Finding the biaxial strain in the (001) plane that gives SnSiO4 (Cmmm) a target strain normal to the plane

I look for the biaxial strain in the (001) plane at which the strain normal to the plane of SnSiO4 (Cmmm) comes to 1.3 %, within 0.2 %, using rigid-ion Morse in LAMMPS 22 Jul 2025. I could only run the calculations at -2, -1, +1 and +2 %.

The first run, at -1 %, gives 0.8 %. The value so far is too low. Since a crystal that is stretched in a plane usually gets thinner across it, I moved to -2 %, which gave 1.6 %. The closest result I obtained is 1.6 %, for -2 %. It is not within the tolerance of the target. The neighbouring settings -2 % and -1 % bracket 1.3 %, and a straight line between their results crosses it at about -1.6 %.